# A screen of crystals that contain zirconium for a desired formation energy

Which of 14 crystals that contain zirconium reaches a formation energy of -2.9980 eV/atom, within 0.1000 eV/atom? To answer this, the formation energy is calculated with PBEsol in VASP, one candidate after another.

For each of the candidates, the mean nearest-neighbour distance is known from previous calculations, as summarised in the table that follows.

| candidate | mean nearest-neighbour distance (Å) |
|---|---|
| ZrHf3N4 (P4/mmm) | 2.2394 |
| ZrSiGeN4 (Cm) | 1.8585 |
| BaSrZrPbO6 (F-43m) | 2.2537 |
| ZrSiO4 (I4_1/amd) | 1.7155 |
| Zr4HfC2N3 (I4/mmm) | 2.2892 |
| Zr2NbGeO8 (Pmm2) | 2.0035 |
| ZrNbMo2N4 (Cmmm) | 2.1716 |
| Zr2HfVO8 (Amm2) | 2.0023 |
| Zr5Hf (P6/mmm) | 2.9427 |
| Sr4MgZr3O10 (I-4m2) | 2.2961 |
| ZrS2 (Fd-3m) | 2.5509 |
| Zr2ZnNiGe2 (Immm) | 2.5997 |
| Zr2Ti3MoN6 (Cm) | 2.1132 |
| ZrSiO4 (P-3m1) | 1.7477 |

Among crystals that contain zirconium, a larger mean nearest-neighbour distance has mostly gone together with a higher formation energy in earlier results, which provides a guide for the search.

1. For the first candidate, ZrS2, the result is -1.5736 eV/atom.
2. The result lies above the target, so the next candidate should have a smaller mean nearest-neighbour distance. This is ZrNbMo2N4, whose mean nearest-neighbour distance is 2.1716 Å, and it yields -0.9388 eV/atom.
3. The outcome for ZrNbMo2N4 goes against the rule of thumb, since it lies further from the target, and so the mean nearest-neighbour distance cannot be all that matters. The search carries on. With the value too high, the next choice is ZrSiO4 (I4_1/amd), which has a smaller mean nearest-neighbour distance of 1.7155 Å and gives -3.2629 eV/atom.
4. A straight line through the last two results puts the target at a mean nearest-neighbour distance of about 1.7675 Å. Among the remaining candidates, ZrSiO4 (P-3m1) comes nearest, with 1.7477 Å, and it gives -2.9025 eV/atom.

With this result, the crystal in question is identified as the one that was sought, after four runs in total.